## A crystal with the wanted maximum zone-centre phonon frequency without LO shift among crystals that contain lithium

Using PBEsol in VASP, we calculate the maximum zone-centre phonon frequency without LO shift of 12 crystals that contain lithium one by one until one reaches 383.6 cm⁻¹ within 10.0 cm⁻¹.

Earlier calculations have already provided the bulk modulus of every candidate:

| candidate | structure | bulk modulus (GPa) |
|---|---|---|
| Li2AlRh | F-43m | 88 |
| Li2TlCd | F-43m | 38 |
| BaCaLi2Sb2 | P-3m1 | 37 |
| Li2CuGe | F-43m | 68 |
| LiNi2Sn | Heusler | 125 |
| Li3NbO8 | I-42m | 56 |
| LiBiO3 | R-3 | 66 |
| LiScTe4 | P2_1/c | 35 |
| Ba2LiBrO6 | Fm-3m | 91 |
| CaLiSb | P4/nmm | 39 |
| LiSbSe2 | R-3m | 43 |
| LiYO2 | I4_1/amd | 106 |

The choice is guided by earlier results for crystals that contain lithium: there, a higher bulk modulus mostly means a higher maximum zone-centre phonon frequency without LO shift.

Run 1, Li2AlRh: 454.3 cm⁻¹.

Too high. We move to a lower bulk modulus and take Li2CuGe (68 GPa), which gives 438.3 cm⁻¹.

Since the value is too high, we pick LiBiO3, whose bulk modulus is lower at 66 GPa. The result is 539.9 cm⁻¹.

With LiBiO3, the value moved away from the target despite the guide, so bulk modulus does not account for everything. Further candidates follow. Since the value is too high, we pick CaLiSb, whose bulk modulus is lower at 39 GPa. The result is 379.1 cm⁻¹.

The target of 383.6 cm⁻¹ is met, and the search ends with this crystal.